Locating a desired minimum direct gap among crystals that contain aluminium

To find which of 12 crystals that contain aluminium has a minimum direct gap of 2.1 eV within 0.1 eV, I calculated the candidates one by one using GPAW at the HSE06@PBE level. The crystal structures were relaxed beforehand with a different method, LDA.

Below, each candidate is listed with its mean atomic mass, which is already known.

\begin{tabular}{lr}
\hline
candidate & mean atomic mass (u) \\
\hline
AlGa2InP4 (Cm) & 50.6 \\
Y2AlGa2InN6 (P1) & 45.3 \\
Al2GaAs3 (I-4m2) & 58.1 \\
Ga3AlN4 (P-43m) & 36.5 \\
Al2CdS4 (I-4) & 42.1 \\
Al5BPN5 (P3m1) & 20.6 \\
Al2InSb2As (I-4m2) & 81.2 \\
Al2GaP3 (P3m1) & 36.1 \\
AlAs (zinc blende) & 51.0 \\
Al5As4P (I-4) & 46.6 \\
Ca2TaAlO6 (P4/mmm) & 38.4 \\
Ca2TaAlO6 (I4/m) & 38.4 \\
\hline
\end{tabular}

Earlier results for crystals that contain aluminium show that those with a higher mean atomic mass mostly have a smaller minimum direct gap, and I used this to guide the choice.

I began with Ca2TaAlO6 (I4/m), which gave 6.0 eV. The value was too high. Al2GaAs3 has a higher mean atomic mass (58.1 u) and gave 2.1 eV. This crystal is the one that was sought, and the search ended after two runs.